The target is a volume per atom of 12.756 Å³, within 0.400 Å³. There are 13 crystals that contain cerium to choose from. Each is calculated in turn with CHGNet 0.3.0 in the chgnet package.

The following table lists the candidates with their mean atomic mass, known beforehand.

```
candidate         structure  mean atomic mass (u)
CeO2               fluorite                 57.37
Ce2ZrO6               P-3m1                 51.94
CeFeSi               P4/nmm                 74.68
LaCeO3                 P3m1                 65.41
CeCoSi               P4/nmm                 75.71
CeCu2SiGe              I4mm                 73.59
BaCeO3     cubic perovskite                 65.09
CeO2               I4_1/amd                 57.37
CePtSi2                Cmcm                 97.84
CeSO           half-Heusler                 62.73
CeSi                   Pnma                 84.10
Ce2ZrO6              I4/mmm                 51.94
CeAsS                P4/nmm                 82.37
```

Among crystals that contain cerium, a higher mean atomic mass mostly goes with a larger volume per atom. This follows from earlier results and guides the search. The search begins with CeFeSi. Its volume per atom is 18.008 Å³. Too high. A crystal with a lower mean atomic mass is next. Ce2ZrO6 (I4/mmm) has 51.94 u and gives 12.823 Å³. The value fits the target within the tolerance. The search ends after two runs.